### Biaxial strain in the (001) plane and the mean nearest-neighbour distance of BaSrRu2O6 (Amm2): locating a target value

The task is to find the biaxial strain in the (001) plane at which BaSrRu2O6 (Amm2) has a mean nearest-neighbour distance of 2.0870 Å. A deviation of 0.0020 Å is allowed. Each run is a calculation with PBEsol, done in VASP. The runs can be done at -2.4, -1.2, 0, +1.2 and +2.4 %. No other settings are possible.

First, a run at 0 %. This gives 2.1063 Å.

The value so far is too high. We know that stretching a crystal usually moves its atoms apart. So the next setting is -1.2 %, on the side this points to. It gives 2.0978 Å.

A linear estimate from the last two runs gives about -2.7 %. The nearest available setting is -2.4 %. There we get 2.0873 Å.

This value is close enough to the target of 2.0870 Å. The search stops here.